### Search among crystals that contain phosphorus for a given effective hole mass

Goal: an effective hole mass of 0.26 mₑ, within 0.01 mₑ, among 12 crystals that contain phosphorus. One candidate per run, calculated with GLLB-SC in GPAW. Before these calculations, each structure was relaxed with PBEsol. The table lists the band gap for each candidate, taken from earlier calculations.

```
candidate          band gap (eV)
B6PN5 (R3)                 5.507
Al2GaP3 (P3m1)             2.672
Al4Ga4AsP7 (P3m1)          1.978
Mg3AsP (P-3m1)             2.371
Al2Ga2AsP3 (Pm)            2.078
B4AsP3 (I-42m)             1.754
SrZn2P2 (P-3m1)            1.509
BP (zinc blende)           1.810
AlInP2 (R3m)               2.431
Si2P2S (Cmc2_1)            2.267
Al2Ga3AsP4 (Cm)            2.473
Ga2AsP (P-4m2)             1.923
```

In earlier results on crystals that contain phosphorus, band gaps and effective hole masses mostly rise together, a larger band gap going with a larger effective hole mass. The search relies on this.

1. The first candidate is AlInP2, with an effective hole mass of 0.31 mₑ.
2. Since the value is too high, the next candidate is Si2P2S, whose band gap is smaller (2.267 eV). Result: 0.47 mₑ.
3. Against the rule of thumb, Si2P2S moved the result away from the target. Band gap alone does not decide, and the search goes on. Next, with a smaller band gap: B4AsP3 (1.754 eV), giving 0.26 mₑ.

The search stops here, since this crystal matches 0.26 mₑ.